Screening crystals of four elements for a target band gap

Target: a band gap of 1.483 eV, within 0.060 eV, among 9 crystals of four elements. Each candidate is calculated separately with PBE+D4 in VASP 6.6.1. Before these calculations, the structures had been relaxed with r2SCAN. The candidates, with their mean atomic mass, which is known already:

| candidate | mean atomic mass (u) |
|---|---|
| AlCd2AgTe4 (Pmm2) | 108.8 |
| AlGaAsP (Cm) | 50.7 |
| Zn5Hg2Te6Se (Imm2) | 112.3 |
| AlCd2AgTe4 (Amm2) | 108.8 |
| AlGaSb4N6 (Cm) | 55.6 |
| AlGaIn4N6 (Cm) | 53.3 |
| CdHgTeS (R3m) | 118.2 |
| Mg5Hg2Te6Se (Imm2) | 97.7 |
| K2CaC2O6 (R-3m) | 21.7 |

The choice leans on earlier results for crystals of four elements, where a higher mean atomic mass has mostly meant a smaller band gap.

Starting with K2CaC2O6, the calculated band gap is 4.497 eV.

The result is above the target, so the next candidate should have a higher mean atomic mass. AlCd2AgTe4 (Pmm2) has 108.8 u and comes out at 0.000 eV.

That's too low, so next is a crystal with a lower mean atomic mass: AlGaSb4N6, at 55.6 u. It gives 1.093 eV.

Too low. Going to a lower mean atomic mass, I picked AlGaAsP (50.7 u), which gives 1.488 eV.

That matches the target of 1.483 eV, and the search is done after four runs.